The question here is the thickness of a film with (11-20) faces at which the work function of ZrV2CN2 (P3m1) comes to 3.61 eV, within 0.01 eV. It is answered by calculations with PBEsol in VASP 6.6.1. Calculations can be done at 4.5, 6.1, 7.6 and 9.1 Å and at no other setting.

The first value, obtained at 4.5 Å, is 3.69 eV. A value that is too high at the outermost setting leaves a single direction open. The search therefore continues with 6.1 Å and obtains 3.61 eV. This agrees with 3.61 eV to within the tolerance, and the search is complete.